# Screening of crystals that contain germanium for a prescribed band gap

Among 12 crystals that contain germanium, one with a band gap of 1.307 eV within 0.040 eV is searched for. Each candidate is calculated in turn with G0W0@PBE using VASP. Prior to these calculations, the structures had been relaxed with r2SCAN+rVV10. For each candidate, the known mean atomic mass is given in the following table.

```
candidate          mean atomic mass (u)
Ge2Bi2Te5 (P-3m1)                 133.5
Ge2Sn2Te2SeS (Pm)                  93.6
GeH2 (P2_12_12_1)                  24.9
Ge3PbSe4 (Pm)                      92.6
Ge3SnTeSe3 (Pm)                    87.6
Ge4Te2SeS (Pm)                     82.1
Ge2Sn2Se3S (Pm)                    81.5
GeSe (Pnma)                        75.8
Ge4Se3S (Pm)                       69.9
Ge2SeS (Pmn2_1)                    64.1
GeSn3Se4 (Pm)                      93.1
Ge2OF2 (C2/m)                      39.9
```

Earlier results for crystals that contain germanium show that those with a higher mean atomic mass mostly have a smaller band gap. This is used to guide the choice of candidates. Ge4Te2SeS is calculated first, giving 0.714 eV. The result is too low. Ge4Se3S, whose mean atomic mass is lower at 69.9 u, follows and gives 1.286 eV. This crystal is therefore the one that was sought, and the search ends.